Among 12 crystals that contain oxygen, a crystal is sought whose band gap lies within 0.200 eV of 3.208 eV. The band gap is obtained candidate by candidate from rSCAN calculations in VASP. The structures used here were relaxed beforehand with PBEsol.

The known values of mean atomic mass for the candidates are collected in the table below.

| candidate | structure | mean atomic mass (u) |
|---|---|---|
| Sr2HfSnO6 | I4/m | 56.84 |
| Si2GeSnO8 | Imm2 | 31.29 |
| ZrMo2O8 | C2/m | 37.37 |
| TiO2 | P4_2/nmc | 26.62 |
| AgPt2SbO4 | Immm | 85.47 |
| ScAlMgO4 | R3m | 22.89 |
| NbSnPb2O6 | P4/mmm | 72.20 |
| NbNO | P2_1/c | 40.97 |
| Hf2TiSnO8 | Immm | 54.30 |
| GaInO3 | R3c | 46.51 |
| Mg2Al3InO8 | Cm | 26.60 |
| AgBiO3 | R-3 | 72.97 |

For crystals that contain oxygen, a higher mean atomic mass has mostly been accompanied by a smaller band gap in earlier results. This relation is used to direct the search. The search started from GaInO3, for which the calculated band gap is 2.369 eV. The result lies below the target. Accordingly, ZrMo2O8 was selected, whose mean atomic mass of 37.37 u is lower. Its calculation yielded 3.143 eV. As this agrees with the target of 3.208 eV, the crystal in question is the one sought, found after two runs.